Here the question is which crystal among 10 crystals of space group P-4m2 reaches a maximum zone-centre phonon frequency without LO shift of 436.2 cm⁻¹, within 8.0 cm⁻¹. We calculate the maximum zone-centre phonon frequency without LO shift candidate by candidate with Stillinger-Weber in LAMMPS. For each candidate we already know the mean atomic mass, as listed below.

| candidate | mean atomic mass (u) |
|---|---|
| Hg6SeS5 | 120.2 |
| Cd2TeSe | 107.8 |
| Zn3HgSe4 | 89.1 |
| Zn2SeS | 60.4 |
| ZnCd2HgS4 | 77.4 |
| Zn4TeS3 | 60.7 |
| ZnCd2HgSe4 | 100.8 |
| ZnHg3Te4 | 147.2 |
| Cd4TeS3 | 84.2 |
| HgCdSe2 | 117.7 |

We can guide the search with a trend seen in earlier results for crystals of space group P-4m2: where the mean atomic mass is higher, the maximum zone-centre phonon frequency without LO shift is mostly lower.

As a first candidate we take Hg6SeS5, which gives 347.1 cm⁻¹. Because the value is below the target, we look for a lower mean atomic mass and take Zn3HgSe4 (89.1 u). Its result is 328.6 cm⁻¹. Against our expectation, the result for Zn3HgSe4 moved away from the target, a reminder that the mean atomic mass is only a rough guide. The search continues. Since we are below the target, the next candidate should have a lower mean atomic mass. We choose Zn2SeS, whose mean atomic mass is 60.4 u, and get 440.7 cm⁻¹. This matches the target of 436.2 cm⁻¹, so the search stops after three runs.